Finding the pressure that gives Ti2SN2 (Cmc2_1) a target band gap

We search for the pressure that sets the band gap of Ti2SN2 (Cmc2_1) to 1.312 eV within 0.003 eV. Each run uses LDA in SIESTA. Calculations are available only at 0, 2, 4 and 8 GPa.

Our first run uses 0 GPa and returns 1.335 eV.

A value that is too high results from the first, extreme setting. Only the settings on one side stay in play. 4 GPa follows and gives 1.311 eV.

It matches 1.312 eV within the tolerance. The search ends after two runs.

An interpolation between the runs places exactly 1.312 eV near 3.83 GPa.